# Finding the share of O replaced by S that gives LiO (P6_3/mmc) a chosen formation energy

We want to know at which share of O replaced by S the formation energy of LiO (P6_3/mmc) reaches -1.175 eV/atom, within 0.030 eV/atom. We answer this with PBEsol calculations in VASP. Runs are available at 0, 25, 50, 75 and 100 % and at no other settings.

The first run, at 0 %, gives -1.490 eV/atom.

With the starting setting at the edge of what is available and its result below the target, the search can only proceed in one direction. It moves to 50 %, where the calculation returns -1.166 eV/atom.

With this result inside the tolerance, we stop after two runs.